Out of 11 crystals that contain nickel, I want one whose shear modulus comes to 88 GPa within 3 GPa. The calculations use MACE-MPA-0 in MACE 0.3.16, and I do them for one candidate at a time. I collected the volume per atom of the candidates from earlier calculations in the following table.

| candidate | structure | volume per atom (Å³) |
|---|---|---|
| Mn2Ni3Pd3 | P-4m2 | 13.5 |
| Ni2SeS | P-6m2 | 14.5 |
| Ni4CuAg7Sn4 | Pm | 16.9 |
| Al3CoNiIr | P3m1 | 12.6 |
| Ni5Pd | P2/m | 11.8 |
| CoNiRu | Pmm2 | 12.1 |
| HfTa2NiO8 | P2 | 11.8 |
| VCo3Ni2SiGe2 | Pm | 11.9 |
| Fe2Co3Ni3 | P-4m2 | 11.3 |
| Ni4CuAgSn2 | R-3m | 14.1 |
| Ti5Ni2PdSi8 | Pm | 14.2 |

Earlier results for crystals that contain nickel show that those with a larger volume per atom mostly have a lower shear modulus. This relation guides the choice among the candidates.

The first candidate is VCo3Ni2SiGe2, with a shear modulus of 51 GPa.

The value lies below the target, which points to a smaller volume per atom. The next candidate is Fe2Co3Ni3, with 11.3 Å³, and it yields 87 GPa.

This is the crystal I was looking for, so the search ends here.